I searched 10 crystals that contain tantalum for a density of states near the Fermi level of 0.847 states/eV per atom, with a tolerance of 0.020 states/eV per atom, calculating one candidate at a time with PBEsol in SIESTA 5.4.2. Earlier calculations give the mean nearest-neighbour distance of each candidate, listed in the table below.

| candidate | mean nearest-neighbour distance (Å) |
|---|---|
| TaNb2WP4 (Amm2) | 2.4876 |
| TaWO5 (Amm2) | 1.9146 |
| LaTaCoAu (Amm2) | 2.6386 |
| TiTaRu2 (P4/mmm) | 2.6684 |
| Ta3W3N4 (P4mm) | 2.1739 |
| TaV3Si3Ge (Pmm2) | 2.4806 |
| TaCu (P4/mmm) | 2.7233 |
| Ti2TaAl6 (C222) | 2.7134 |
| Ta3NbSi4 (Pmmm) | 2.5805 |
| ZrTaC2 (P-6m2) | 2.2522 |

Earlier results for crystals that contain tantalum suggest that the density of states near the Fermi level is mostly higher when the mean nearest-neighbour distance is larger. That guided my choice.

I started with TaNb2WP4, which gives 0.319 states/eV per atom. That is too low. The next candidate has a larger mean nearest-neighbour distance. It is Ti2TaAl6, at 2.7134 Å, and it gives 1.107 states/eV per atom. Fitting a straight line to the last two results, the target should be at a mean nearest-neighbour distance of roughly 2.6389 Å. The closest remaining candidate is LaTaCoAu (2.6386 Å), which gives 0.852 states/eV per atom. That matches 0.847 states/eV per atom, so this is the crystal I was after, found in three runs.